I looked for the pressure that gives FeNi (P4/mmm) a minimum optical phonon frequency of 176 cm⁻¹, allowing 1 cm⁻¹ either way. The calculations use SevenNet-0 in SevenNet 0.13.0. The available runs cover 0, 2, 4 and 8 GPa and nothing in between.

The run at 0 GPa comes out at 173 cm⁻¹. My first run used a setting at one end of the available range, and the value came out too low. That left only the settings on one side. I ran 4 GPa next, and it gave 180 cm⁻¹. By a linear estimate from the last two runs, the target lies near 1.7 GPa. I run the closest available setting, 2 GPa, and get 176 cm⁻¹. That is within the tolerance, so I ended the search here after three runs.